Calculations with PBEsol in GPAW 26.7.0 were run to find the biaxial strain in its plane that brought the band gap of HfSeO (single layer) to 1.27 eV within 0.01 eV. Runs were possible only at 0, +0.5, +1 and +2 %.

Run one was done at 0 % and gave 0.99 eV. Since the first run was already at the limit of the range and gave too low a value, the remaining settings all lay in one direction. +1 % was selected next. Result: 1.14 eV. A straight line through the last two runs reached the target at about +1.87 %. The nearest available setting was +2 %, which gave 1.27 eV. This satisfied the target value, 1.27 eV, within the tolerance. The search was stopped after three runs.